Search among crystals that contain silicon for a given band gap

This search covers 16 crystals that contain silicon. The target band gap is 2.18 eV, within 0.20 eV. Candidates are calculated one after the other with HSEsol in VASP 6.6.1. The crystal structures were relaxed beforehand with r2SCAN, a different method.

Each candidate's mean atomic mass is already available:

| candidate | structure | mean atomic mass (u) |
|---|---|---|
| PdRuSi2 | P2_1 | 65.9 |
| ZnSiN2 | P3m1 | 30.4 |
| Si4Ge5Sn | I-4 | 59.4 |
| ZrTiSi4 | P-1 | 41.9 |
| Cd2Si | antifluorite | 84.3 |
| SiSn | P-6m2 | 73.4 |
| TiSi2GeO8 | P3m1 | 25.4 |
| Ag2HgSiTe4 | I-42m | 119.4 |
| SiGeO4 | Imm2 | 27.5 |
| SiGeO4 | P2_1 | 27.5 |
| Sc2Si2O7 | Fd-3m | 23.5 |
| MgSiAs2 | I-42d | 50.6 |
| SiGe3 | R3m | 61.5 |
| Hf3Si2 | P4/mbm | 118.3 |
| Cu2HgSiTe4 | I-42m | 108.3 |
| HfSiSe | P4/nmm | 95.2 |

Among crystals that contain silicon, a higher mean atomic mass mostly goes with a smaller band gap, according to earlier results. We use this to choose the next candidate.

Start with HfSiSe. The run gives 0.00 eV.

The last result is too low, so the search moves to a lower mean atomic mass. PdRuSi2 (65.9 u) gives 0.00 eV.

Below the target. Next candidate: ZrTiSi4, with a lower mean atomic mass of 41.9 u. Result: 0.00 eV.

The result is too low. Next is a crystal with a lower mean atomic mass: Sc2Si2O7, with 23.5 u. It gives 5.60 eV.

A straight line through the last two results puts the target at a mean atomic mass of about 34.7 u. Of the candidates left, ZnSiN2 comes nearest with 30.4 u, and it gives 2.06 eV.

It matches 2.18 eV within the tolerance. The search ends with this crystal.